This search covers 12 crystals of space group R3m. It seeks an elastic constant C12 of 28.4 GPa (tolerance 6.0 GPa) and calculates it with PET-OMAD-S in UPET for one candidate at a time.

Earlier calculations give the following mean nearest-neighbour distance for the candidates.

| candidate | mean nearest-neighbour distance (Å) |
|---|---|
| In2B3N5 | 1.6860 |
| AlGaBiAs | 2.5404 |
| Zn2TeSe | 2.4889 |
| AgPtRu3 | 2.6355 |
| Li4HgRh2Si | 2.4679 |
| CdHgS2 | 2.5292 |
| TaNbSiC | 2.3076 |
| Li4CdPdPb2 | 2.7682 |
| Mg3BeSeS3 | 2.3296 |
| ScInN2 | 2.1043 |
| AlCu2Ag | 2.5270 |
| Ta3VMoC5 | 2.1658 |

Among crystals of space group R3m, a larger mean nearest-neighbour distance has mostly gone with a lower elastic constant C12 in earlier results, and the choice follows this. The search starts with TaNbSiC, which gives 139.9 GPa. Too high, so next is Li4CdPdPb2, with its larger mean nearest-neighbour distance (2.7682 Å). It comes out at 33.9 GPa. This is the crystal the search was for, and no further candidate is checked.